Finding a target Fermi velocity among crystals of space group P4mm

The task was to find a crystal with a Fermi velocity of 4.3 ×10⁵ m/s, within 0.2 ×10⁵ m/s, among 9 crystals of space group P4mm. Calculations used WC in Quantum ESPRESSO 7.5, one crystal after another. A prior relaxation with PBE supplied the crystal structures. The mean atomic mass was already known for every candidate. It is listed below.

| candidate | mean atomic mass (u) |
|---|---|
| FeNi2Pt | 92 |
| Al2NiCu | 44 |
| AuBiO2 | 109 |
| CoNi2Pt | 93 |
| TiAlNiCu | 49 |
| Al2CuPt | 78 |
| Ni2PdPt | 105 |
| AuAsO2 | 76 |
| NiPtRu2 | 114 |

Earlier results for crystals of space group P4mm showed a pattern. Those with a higher mean atomic mass mostly had a lower Fermi velocity. This guided the choice. Ni2PdPt was calculated first. The Fermi velocity was 2.6 ×10⁵ m/s. That was too low. So a crystal with a lower mean atomic mass came next: Al2CuPt, with 78 u. It gave 8.4 ×10⁵ m/s. We drew a straight line through the last two results. It reached the target at a mean atomic mass of about 97 u. The closest remaining candidate was CoNi2Pt (93 u). It gave 2.8 ×10⁵ m/s. Fitting a straight line to the last two results gave a mean atomic mass of about 89 u. The next run was on FeNi2Pt, with 92 u. The value was 2.9 ×10⁵ m/s. The search ended without a match. The results so far and the search rule put the wanted mean atomic mass between 78 u and 92 u. No untried candidate lay in that range. The closest result was that of FeNi2Pt, at 2.9 ×10⁵ m/s.